### Static permittivity of Na3I2Cl (P-3m1) as a function of biaxial strain in the (0001) plane

We search for the biaxial strain in the (0001) plane that brings the static permittivity of Na3I2Cl (P-3m1) to 9.5 ± 0.1, using PBE in VASP. Runs are restricted to -1.5, 0, +1.5 and +3 %, with no intermediate settings possible.

A first calculation at 0 % returns 8.3. This is too low, and one run does not show which way to go. A second run at -1.5 % gives 7.7. By a linear estimate, the target lies at about +3.0 %. The next run uses +3 %, the nearest available, and gives 9.5. With the result this close to 9.5, within the tolerance, no further runs are needed. The search took three runs.